Screening crystals that contain potassium for a given refractive index

We search 15 crystals that contain potassium for a refractive index of 1.944, within 0.050. Each candidate is calculated in turn with PBEsol in VASP. The following table lists the minimum direct gap of the candidates. All values come from earlier calculations.

```
candidate         structure  minimum direct gap (eV)
KYMgN2                P-4m2                      1.5
K2HF                 P4/mmm                      3.9
KAgBr2                P-3m1                      2.2
K2NaCl3               P-3m1                      5.0
KAlTe2               I4/mcm                      1.7
K2PtCl6              P4/mnc                      1.7
KClO4              P4_2/nmc                      5.5
KMg2BO3F2               R32                      4.8
KLi2AsO4              I-42m                      4.3
KLiSe                P4/nmm                      2.6
KCdCl3     cubic perovskite                      2.5
KMgSb                P4/nmm                      1.3
KAlC2O6                 R-3                      5.0
K2GeSnO4                 C2                      2.6
CsKNb2O6             P4/mmm                      1.5
```

In earlier results for crystals that contain potassium, the minimum direct gap and the refractive index mostly move in opposite directions. A larger minimum direct gap thus points to a lower refractive index. This guides the choice.

The first candidate is KAlC2O6. Its refractive index comes out at 1.614. The value falls short of the target. A smaller minimum direct gap is called for. K2HF has 3.9 eV and gives 1.550. The result for K2HF moved away from the target. This goes against the rule of thumb. So the minimum direct gap is not all that counts. The search goes on. Since the result is too low, KCdCl3 comes next. Its minimum direct gap of 2.5 eV is smaller. The calculation gives 1.818. Too low. The next candidate should have a smaller minimum direct gap. KAgBr2, at 2.2 eV, gives 1.965. This is the crystal that was looked for. The search took four runs.